Crystals of space group Pm screened for a given bulk modulus

The question was which of 12 crystals of space group Pm would give a bulk modulus of 221 GPa, with a tolerance of 5 GPa. Candidates were calculated one after the other with PET-OMat-S in UPET 0.3.1.

We started from the formation energy of the candidates, which earlier calculations had already provided, as given below.

```
candidate    formation energy (eV/atom)
Al6Ni4CuPt                      -0.6350
GaIn2TlSb4                      -0.0498
HfTa3Si4                        -0.5326
Ta2CrMoP4                       -0.6372
HfMoN                           -0.8661
CoNi3Pt4Si8                     -0.5687
AlGa2As3                        -0.3803
Ni8Si7Ge                        -0.4489
Al5Co3                          -0.3209
Ti2Pt2Si3Ge                     -0.5434
In3Ni3Sn2                       -0.0443
Ta3NiSi4                        -0.3284
```

Among crystals of space group Pm, earlier results indicated that the bulk modulus was mostly lower where the formation energy was higher. The search was guided by this. The calculation for the first candidate, GaIn2TlSb4, gave 37 GPa. With the result too low, we chose HfMoN, whose formation energy of -0.8661 eV/atom was lower. Its calculation gave 223 GPa. With this result close enough to 221 GPa, the search among the crystals was complete.